Picking one of the crystals of three elements by its minimum optical phonon frequency

Which of 11 crystals of three elements has a minimum optical phonon frequency of 35.9 cm⁻¹, within 4.0 cm⁻¹? We calculate the minimum optical phonon frequency with SG4 in VASP, one candidate at a time.

Here is the volume per atom of each candidate, as found in earlier calculations.

```
candidate                  volume per atom (Å³)
BaZrO3 (cubic perovskite)                  14.6
B2AsN (P-4m2)                               9.4
Sc2GaCu (P4/mmm)                           17.6
MgHfN2 (I4_1/amd)                          11.0
Ga3InP4 (P-43m)                            21.2
AlAgO2 (R-3m)                              10.9
BaSrTe2 (R-3m)                             38.8
Ga3InSb4 (P-43m)                           29.9
TiZnO3 (R-3)                               10.3
Ga3InAs4 (P-43m)                           23.9
Sc2ZnGa (P4/mmm)                           18.1
```

Earlier results for crystals of three elements link the two properties the opposite way: a larger volume per atom mostly comes with a lower minimum optical phonon frequency. This holds for crystals of three elements, and we use it to guide the choice.

1. First up is MgHfN2, with a minimum optical phonon frequency of 136.4 cm⁻¹.
2. That is too high. So next we pick a crystal with a larger volume per atom: Ga3InAs4, at 23.9 Å³. It gives 53.1 cm⁻¹.
3. Draw a straight line through the last two results. It reaches the target near a volume per atom of 26.6 Å³. The closest remaining candidate is Ga3InSb4 (29.9 Å³), and it gives 38.7 cm⁻¹.

It meets the target within the tolerance. We have found our crystal.